Which of 10 crystals that contain germanium has a Debye temperature of 136.45 K, within 20.00 K? We calculate the Debye temperature for one candidate at a time with SevenNet-0 in SevenNet 0.13.0. Below, the candidates are listed with their known mean atomic mass.

| candidate | structure | mean atomic mass (u) |
|---|---|---|
| In2Cd3GeO8 | Cm | 54.8 |
| Ge3C5 | P-43m | 34.7 |
| LaNi2SiGe | I4mm | 71.4 |
| Fe6SiGeB | P-6 | 49.6 |
| Pd3IrSi3Ge | Pm | 83.5 |
| NiRuSiGe | Pm | 65.1 |
| ZrGeO4 | Cmmm | 38.0 |
| Si3Ge | P-4m2 | 39.2 |
| Ga2SiGeO7 | Cm | 32.0 |
| Pt2SiGe | P2_1/m | 122.7 |

For crystals that contain germanium, earlier results link a higher mean atomic mass to a lower Debye temperature in most cases. The choice of candidates follows this rule.

The search begins with Ga2SiGeO7, which gives 501.72 K.

The value is too high. Pd3IrSi3Ge, with a higher mean atomic mass of 83.5 u, comes next and gives 220.92 K.

We need a lower value and therefore a higher mean atomic mass. The next candidate, Pt2SiGe (122.7 u), yields 132.99 K.

The result matches the target of 136.45 K, so this is the crystal sought. The search ends after three runs.